Target: a density of 2.5 g/cm³ ± 0.2 g/cm³. Candidates: 11 crystals of two elements. Method: BLYP+D3(BJ), VASP, one candidate per run. Already available for all candidates is the mean atomic mass, tabulated below.

```
candidate	mean atomic mass (u)
CdO (rock salt)	64
BN (Fmm2)	12
SrO (rock salt)	52
Li2Se (antifluorite)	31
LiF (CsCl type)	13
NbAs (I4_1md)	84
ClO (CsCl type)	26
SnTe (CsCl type)	123
ZnS (wurtzite)	49
ZrC (rock salt)	52
GaSb (I-4m2)	96
```

Earlier results for crystals of two elements show that those with a higher mean atomic mass mostly have a higher density. This guides the choice of candidates.

The search starts with SnTe, which gives 7.1 g/cm³.

Since the value lies above the target, ZnS is chosen for its lower mean atomic mass of 49 u. Its result is 4.1 g/cm³.

Too high. Moving to a lower mean atomic mass, the search takes ClO, whose mean atomic mass is 26 u, and obtains 3.2 g/cm³.

This is too high, so a crystal with a lower mean atomic mass is taken next: LiF, with 13 u. It gives 2.8 g/cm³.

The result exceeds the target. The next candidate therefore has a lower mean atomic mass: BN (12 u), which gives 2.4 g/cm³.

This crystal meets the target of 2.5 g/cm³, which concludes the search after five runs.